Using AM05 in SIESTA 5.4.2, I calculated the band gap for one candidate at a time, to find which of 14 crystals of four elements reaches 0.59 eV within 0.10 eV.

The following table gives the mean nearest-neighbour distance of the candidates, taken from earlier calculations.

```
candidate,structure,mean nearest-neighbour distance (Å)
Al2GaBN4,I-42m,1.7258
AlCd2AgTe4,I-42m,2.6981
Li2TaNbO6,R3,1.9368
GaInAsP,Pmm2,2.4651
TaNb2P2C,Cm,2.3331
Li2ScRhO4,P-3m1,1.8608
Li2HfMoO6,R3,1.9469
Al2SnPbO6,P4/mmm,2.0069
CsLiCrO4,F-43m,1.9268
TaVRuW,F-43m,2.6790
Sr2SeSO2,R3m,2.0459
InCuSeS,P-4,2.3914
SrHfCuO4,I4mm,2.0544
Mg4Te2SeS,Pm,2.5953
```

To choose the next candidate, I relied on earlier results for crystals of four elements: those with a larger mean nearest-neighbour distance mostly show a smaller band gap.

For Al2GaBN4, the first candidate, the result was 2.99 eV. As the value was too high, I moved to InCuSeS, whose mean nearest-neighbour distance of 2.3914 Å is larger. It gave 0.00 eV. From a linear estimate through the last two results, a mean nearest-neighbour distance of about 2.2601 Å would be needed. The nearest candidate left was TaNb2P2C, at 2.3331 Å, giving 0.00 eV. To bring the value up, the next crystal needed a smaller mean nearest-neighbour distance. I took SrHfCuO4, with 2.0544 Å, and the result was 0.00 eV. Since this falls short of the target, I turned to a crystal with a smaller mean nearest-neighbour distance, namely CsLiCrO4 (1.9268 Å), and obtained 2.94 eV. A linear estimate from the last two results gives a mean nearest-neighbour distance of about 2.0288 Å. The closest remaining candidate is Sr2SeSO2, with 2.0459 Å, which gave 0.54 eV. This crystal is therefore the one sought, found after six runs.